Selecting from crystals of space group P4_2/nmc by lattice parameter a

Using SIESTA 5.4.2 with vdW-DF-cx, we screen 8 crystals of space group P4_2/nmc one by one for a lattice parameter a of 3.55 Å within 0.04 Å.

The table gives the known mean atomic mass of every candidate.

```
candidate,mean atomic mass (u)
ZrSe2,83.06
ZnCl2,45.43
ZrS2,51.78
GeS2,45.58
SnO2,50.24
HfO2,70.16
ZrO2,41.07
TiO2,26.62
```

Among crystals of space group P4_2/nmc, a higher mean atomic mass has mostly gone with a larger lattice parameter a in earlier results, and this guides the search.

First, SnO2 is calculated: 3.61 Å.

Since the value lies above the target, we turn to GeS2, whose mean atomic mass is lower at 45.58 u. It gives 3.51 Å.

The search stops here: this is the crystal sought.